**On the share of Si replaced by Ge required for a given Young's modulus of Si2N2O (Cmc2_1)**

The task is to find the share of Si replaced by Ge at which the Young's modulus of Si2N2O (Cmc2_1) reaches 151 GPa, within 5 GPa. This is answered by calculations with MACE-MPA-0 in MACE. Runs are possible at 0, 25, 50, 75 and 100 %, and at no intermediate or other setting.

A first run is made at 100 %. It gives 126 GPa.

The first run, at the extreme setting, gave a value that was too low, which leaves only one direction open. The run at 75 % comes next and yields 153 GPa.

The target is thus met within the tolerance, and the search concludes after two runs.